Task: find the biaxial strain in the (001) plane at which Pt2Si (I4/mmm) has an in-plane stress of 1.56 GPa (tolerance 0.40 GPa). Calculations are run with LDA in VASP. No settings other than -1, -0.5, +0.5 and +1 % can be run.

A first run at +1 % gives 3.36 GPa.

Because more stretching needs more tensile stress, and the value obtained so far is too high, the search was moved to +0.5 %. This run gave 1.73 GPa. The result lies within the tolerance of the target, so the search was ended after two runs.